The question is which of 11 crystals with the half-Heusler structure has a Debye temperature of 168.84 K, within 10.00 K. I calculated the Debye temperature for one candidate at a time, with MACE-MPA-0 in MACE. The candidates and their known mean atomic mass:

| candidate | mean atomic mass (u) |
|---|---|
| CdPtPb | 171.6 |
| VRuSi | 60.0 |
| VNiSi | 45.9 |
| ErAlAu | 130.4 |
| TaPtSi | 134.7 |
| NiMoSi | 60.9 |
| YPdSn | 104.7 |
| VCoSi | 46.0 |
| NiReSb | 122.2 |
| TaNiSi | 89.2 |
| HfRuSi | 102.5 |

Among crystals with the half-Heusler structure, a higher mean atomic mass mostly goes with a lower Debye temperature. That is what earlier results show. It guided my choice here.

1. The search began with TaNiSi. That gives 389.85 K.
2. The value is too high. Next came CdPtPb, with a higher mean atomic mass of 171.6 u. That gives 125.40 K.
3. That is too low. So the next candidate has a lower mean atomic mass: TaPtSi, at 134.7 u. It gives 156.72 K.
4. The linear estimate from the last two results points to a mean atomic mass near 120.4 u. The closest remaining candidate is NiReSb, with 122.2 u. Its result is 194.05 K.
5. From the last two runs, a linear estimate gives a mean atomic mass of roughly 130.6 u. ErAlAu has 130.4 u, the nearest of those left. The result is 169.27 K.

That matches the target of 168.84 K. The search ends with this crystal, after five runs.